Our question concerns ZrV2 (cubic Laves): which biaxial strain in the (001) plane yields a strain normal to the plane of 3.6 % within 0.3 %? We proceed by running MACE-MPA-0 calculations in MACE 0.3.16. Calculations are available only at -2.4, -1.2, +1.2 and +2.4 %, so the answer has to be one of these settings.

The search opens with a run at -1.2 %, which gives 1.7 %.
-2.4 % is the next choice: the value is too low, and a crystal that is stretched in a plane usually gets thinner across it. It yields 3.4 %.
That is close enough to 3.6 %, and the search stops after two runs.